### A screen of crystals that contain lead for a chosen minimum direct gap

Goal: a minimum direct gap of 0.7 eV, within 0.1 eV. Candidates: 10 crystals that contain lead. Method: LDA in GPAW, one candidate per run. These calculations start from structures relaxed with r2SCAN. We already have the mean atomic mass for all candidates. They are listed here.

| candidate | mean atomic mass (u) |
|---|---|
| Pb8SeS7 (P2/m) | 122.56 |
| Ba3Ti2PbO9 (Cmmm) | 57.26 |
| Ba2ZrPbO6 (I4/m) | 66.91 |
| BaScNbPbO6 (R3) | 57.84 |
| SnPbSeS (Amm2) | 109.24 |
| MoPb2O5 (C2/m) | 73.79 |
| SiSnPb2As4 (I-4) | 107.61 |
| BaHf2PbO6 (P4/mmm) | 79.75 |
| Pb3IF5 (Cmc2_1) | 93.72 |
| Pb2SeS (P4/nmm) | 131.36 |

We use a trend from earlier results. In crystals that contain lead, the minimum direct gap is mostly smaller when the mean atomic mass is higher.

1. The first candidate is BaHf2PbO6. Its minimum direct gap comes out at 3.5 eV.
2. This is too high. So the next crystal should have a higher mean atomic mass. We take Pb2SeS, with mean atomic mass 131.36 u. It gives 0.2 eV.
3. From a straight line through the two most recent points, a mean atomic mass of about 123.54 u is expected to meet the target. Among those left, Pb8SeS7 (122.56 u) is nearest, and its result is 0.2 eV.
4. Too low. We move to a lower mean atomic mass and pick SnPbSeS, whose mean atomic mass is 109.24 u. This gives 0.7 eV.

The result is within the tolerance of the target. We have found the crystal.